Picking one of the crystals of space group Pm by its band gap

The question here is which of 12 crystals of space group Pm has a band gap of 5.93 eV, within 0.10 eV. The band gap is calculated with PBE0 in VASP 6.6.1, one candidate at a time. The crystal structures were relaxed beforehand with a different method, PBE.

We already know the mean atomic mass of all the candidates. They are listed here:

| candidate | mean atomic mass (u) |
|---|---|
| SiGe4SnN8 | 39.24 |
| Al5GaAs5P | 50.85 |
| AlGaB2N4 | 21.79 |
| Nb3AlGa2N8 | 39.80 |
| AlGaSbP | 62.36 |
| YAl2BN4 | 26.21 |
| Y3Sc4GaN8 | 39.27 |
| Mg6Al3BS12 | 28.29 |
| Mg6AlB3S12 | 26.82 |
| TaNbV2O10 | 38.27 |
| Ge4SeS3 | 58.21 |
| MgZn2CdSe4 | 72.92 |

What helps here is that, for crystals of space group Pm, earlier results show a higher mean atomic mass mostly going with a smaller band gap. I picked candidates on that basis.

1. I started with YAl2BN4, which gave 3.80 eV.
2. Too low, so the search moved to a lower mean atomic mass. The next candidate, AlGaB2N4 with 21.79 u, gave 5.90 eV.

That matches the target of 5.93 eV within the tolerance, so this is the crystal I was looking for. It took two runs to find it.